Among 13 crystals of space group Pmm2, we want one whose estimated Vickers hardness is 6.1 GPa, within 0.1 GPa. The estimated Vickers hardness is calculated for each candidate in turn, with PET-OMat-S in UPET. From earlier calculations, the candidates have the following values of formation energy:

```
candidate,formation energy (eV/atom)
Al5GaAsP5,-0.566
AlGaInAs3,-0.332
AlGaInSb3,-0.121
Ga3In3As5P,-0.268
Al6Sb3AsP2,-0.316
Ga4SbAs3,-0.267
Si5Ge3,0.017
In4SbAs2P,-0.187
Al3Ga3As2P4,-0.478
AlIn5As4P2,-0.270
Al6Sb5P,-0.201
Ga4SbAs2P,-0.282
GaIn3SbP3,-0.186
```

Earlier work on crystals of space group Pmm2 gives a useful rule of thumb: higher formation energy, mostly lower estimated Vickers hardness. That is what steers the next pick.

1. Starting with Al6Sb5P, we get an estimated Vickers hardness of 4.5 GPa.
2. That is too low, so we move to a crystal with a lower formation energy: AlGaInAs3, at -0.332 eV/atom. It gives 4.9 GPa.
3. The result is below target, so a lower formation energy is called for. Al3Ga3As2P4 has -0.478 eV/atom and comes out at 6.7 GPa.

No hit this time. With a target of 6.1 GPa and the rule we searched by, the formation energy we need lies between -0.478 eV/atom and -0.332 eV/atom, and none of the untried candidates falls inside it. This is after three runs. The closest value on record is Al3Ga3As2P4's, 6.7 GPa.